### Al5InN6 (P-3m1): shear strain between [1-100] and [0001] required for a target band gap

The question is at which shear strain between [1-100] and [0001] the band gap of Al5InN6 (P-3m1) reaches 2.77 eV, within 0.02 eV. Calculations with LDA in ABINIT answer it. Calculations are available only at 0, +1.8, +3.6 and +5.4 %.

The initial run at 0 % yields 3.02 eV. The value from the first run, made at an extreme setting, exceeds the target. With the search thus confined to one side, +3.6 % follows and gives 2.78 eV. This lies within the tolerance, and the search ends after two runs.